At which strain along [100] under uniaxial stress does the band gap of Ge2SeS (P2_1/m) reach 0.91 eV, to within 0.01 eV? Calculations with rev-vdW-DF2 in Quantum ESPRESSO answer the question. The available runs cover -2.4, -1.6, -0.8 and 0 % and nothing in between.

The first run, at 0 %, gives 0.95 eV. The search began at one boundary of the settings, where the value proved too high. Moving to the only side left, it tries −0.8 % and finds 0.89 eV. Between −0.8 % and 0 %, neighbours among the available settings, the results bracket the target of 0.91 eV without either landing inside the tolerance. −0.8 % comes closest, at 0.89 eV. Linear interpolation places the target at about −0.53 %.